Among 16 crystals that contain gallium, the aim is to find one with a formation energy of −0.46 eV/atom, within 0.05 eV/atom, calculating one candidate at a time with PET-OMat-S in UPET 0.3.1.

The table below lists the mean nearest-neighbour distance of each candidate, taken from earlier calculations.

```
candidate    structure  mean nearest-neighbour distance (Å)
Al3Ga2InP6        P3m1                               2.3997
Al2GaSb3          P3m1                               2.6940
Y2ScGa2InN6         Cm                               2.1820
GaCd3C           Pm-3m                               2.5307
BaZn2Ga2        P4/nmm                               2.8327
Al7GaN8         P4/mmm                               2.0274
YGaIn2N4          Pmm2                               2.2803
LiGaS2          Pna2_1                               2.3304
Ga3BSb4            R3m                               2.5352
GaIn2As3        P6_3mc                               2.5878
GaInSbAs            Pm                               2.6119
GaCuS2           I-42d                               2.3129
Ga2InAs3          P3m1                               2.5184
MnGa2Pt4Re        R-3m                               2.6419
GaSb2AsP2         P3m1                               2.5383
YAlGaN3             Cc                               1.9719
```

The choice of the next candidate draws on earlier results for crystals that contain gallium: there, a larger mean nearest-neighbour distance mostly accompanies a higher formation energy. First, GaCd3C is calculated, giving a formation energy of 0.71 eV/atom. Since the value is too high, a crystal with a smaller mean nearest-neighbour distance is chosen next. This is Al7GaN8, with 2.0274 Å, and it gives −1.12 eV/atom. The last two results, joined by a straight line, point to a mean nearest-neighbour distance of about 2.2089 Å. With 2.1820 Å, Y2ScGa2InN6 comes closest of the remaining candidates. Its result is −0.82 eV/atom. Linear estimation from the last two results gives a mean nearest-neighbour distance of about 2.3675 Å. Of the remaining crystals, Al3Ga2InP6, at 2.3997 Å, lies nearest, and it yields −0.47 eV/atom. This meets the target: Al3Ga2InP6 gives −0.47 eV/atom, reached after four runs.